Here is how I searched 11 bismuth-doped crystals for a change in volume per atom of 3.98 %, to within 0.10 %. Each candidate was calculated separately with PBEsol in VASP.

Earlier calculations give the distance to the site's neighbours for each candidate, as follows:

| candidate | crystal structure | defect | mean distance to neighbours (Å) |
|---|---|---|---|
| Si3N4 | P6_3/m | Bi-doped, cell of 28 atoms | 2.116 |
| WC | WC type | Bi-doped, cell of 36 atoms | 2.375 |
| LiScTe4 | P2_1/c | Bi-doped, cell of 24 atoms | 2.974 |
| ZnHgSe2 | P3m1 | Bi-doped, cell of 32 atoms | 2.738 |
| Mg3Ag2Te4 | P-43m | Bi-doped, cell of 36 atoms | 2.861 |
| Ge2Sb2Te5 | Cm | Bi-doped, cell of 36 atoms | 3.111 |
| Mg2HgSeS2 | P3m1 | Bi-doped, cell of 24 atoms | 2.784 |
| Si3GeC2 | C222 | Bi-doped, cell of 24 atoms | 2.500 |
| GeSn2Te2Se | P3m1 | Bi-doped, cell of 24 atoms | 3.169 |
| MnCo2Sn | Heusler | Bi-doped, cell of 32 atoms | 2.588 |
| SnSb2Te2Se2 | R-3m | Bi-doped, cell of 28 atoms | 2.955 |

I chose with one rule in mind: for bismuth-doped crystals, earlier results show the distance to the site's neighbours and the change in volume per atom mostly move in opposite directions, so a larger distance to the site's neighbours points to a smaller change in volume per atom. I began with Bi-doped Mg3Ag2Te4 and found a change in volume per atom of 0.14 %. As the last result was too low, the search moved to a smaller distance to the site's neighbours and took Bi-doped Si3N4 (2.116 Å), giving 5.79 %. From a linear estimate based on the last two results, the target should be near a distance to the site's neighbours of 2.355 Å. The closest remaining candidate is Bi-doped WC, at 2.375 Å, which gave 2.28 %. The search has come up empty. From what I have computed so far, and from the rule that steered the search, the distance to the site's neighbours of the crystal we are after ought to lie between 2.116 Å and 2.375 Å. None of the untried candidates has a value there. For Bi-doped WC I found 2.28 %, which is the closest result.